The task is to pick, from 12 crystals of the NiAs type, a crystal with a bulk modulus of 132 GPa within 4 GPa. We calculate the bulk modulus with PBEsol in VASP, one candidate at a time. We begin from the mean nearest-neighbour distance of each candidate, known from earlier calculations and shown in the table below.

```
candidate,mean nearest-neighbour distance (Å)
SnTe,3.17
SiSn,2.81
PtSb,2.75
CdTe,3.02
CoAs,2.38
CoBi,2.64
AlAs,2.62
BeTe,2.66
NbSe,2.62
ThBi,3.24
ZnCu,2.57
PdSe,2.62
```

In earlier results for crystals of the NiAs type, the mean nearest-neighbour distance and the bulk modulus mostly move in opposite directions, those with a larger mean nearest-neighbour distance having a lower bulk modulus. We follow this trend in choosing.

The first candidate is AlAs, and its bulk modulus comes out as 91 GPa. This is too low, so we turn to a crystal with a smaller mean nearest-neighbour distance: CoAs, with 2.38 Å. It gives 185 GPa. Following a straight line through the previous two results leads to a mean nearest-neighbour distance of about 2.52 Å, so the next candidate is ZnCu, at 2.57 Å. It gives 131 GPa. This crystal is the one we were looking for, found after three runs.